Task: find the biaxial strain in the (0001) plane at which In3Ag6Au5 (P3m1) has a density of 13.324 g/cm³, within 0.010 g/cm³. The runs use PBEsol in VASP. We can run the calculation at -2.25, -1.5, -0.75 and 0 % only.

First run: 0 %. Result: 13.030 g/cm³. At this point the value is too low. The next setting follows from a known fact: stretching a crystal usually lowers its density. So we take -0.75 %. This gives 13.114 g/cm³.

The last two runs give a straight line. It reaches the target at about -2.62 %. We run at -2.25 %, the nearest setting, and get 13.318 g/cm³. This is within the tolerance of the target value. We stop here after three runs.